We search 14 crystals that contain indium for one with a minimum direct gap of 2.6 eV, within 0.1 eV. Each candidate is calculated separately with HSE06 in VASP. All crystal structures had been relaxed with PBEsol before these calculations. We already have the mean atomic mass for each crystal, listed below.

| candidate | structure | mean atomic mass (u) |
|---|---|---|
| ScAl2InSb4 | Pmm2 | 88 |
| Sc5InN6 | C2/m | 35 |
| ScGaIn2O6 | P-6m2 | 44 |
| YAlInN3 | P2_1 | 45 |
| Al2GaInSb4 | R3m | 91 |
| In4Sb3As | P-43m | 112 |
| AlGaIn2S6 | P-6m2 | 52 |
| YAlInN3 | P3m1 | 45 |
| Al2InAsP2 | Imm2 | 51 |
| ScInN2 | C2/m | 47 |
| GaInCu2Se4 | I-4 | 78 |
| AlInO3 | P6_3/mmc | 38 |
| InB2N3 | P3m1 | 30 |
| NbIn2SbO8 | P2 | 48 |

Earlier results show a trend for crystals that contain indium. A higher mean atomic mass usually comes with a smaller minimum direct gap. We choose candidates with this in mind. The first candidate is Al2InAsP2. Its minimum direct gap comes out as 1.9 eV. The value is below the target. We move to a lower mean atomic mass and try AlInO3 (38 u), which gives 4.4 eV. The linear estimate is a mean atomic mass of about 47 u. The closest remaining candidate is ScInN2, at 47 u, which gives 2.6 eV. This crystal fits, and the search is done after three runs.